Target: lattice parameter c of Al6Ni3PtRu2 (P4/mmm) equal to 17.6443 Å, tolerance 0.0100 Å. Variable: share of Al replaced by Ge. Method: MACE-MPA-0. Program: MACE. Runs are available only at the following settings: 0, 4.17, 8.33 and 16.67 %.

The first run is made at 8.33 % and gives 17.4306 Å. This is below the target. One run does not show in which direction to move, so a second run is made at 0 %. It gives 17.3492 Å. Reversing direction, the run at 16.67 % gives 17.6460 Å. The search is terminated: the tolerance is satisfied after three runs. Between the calculated points, 17.6443 Å would be reached near 16.60 %, as obtained by interpolation.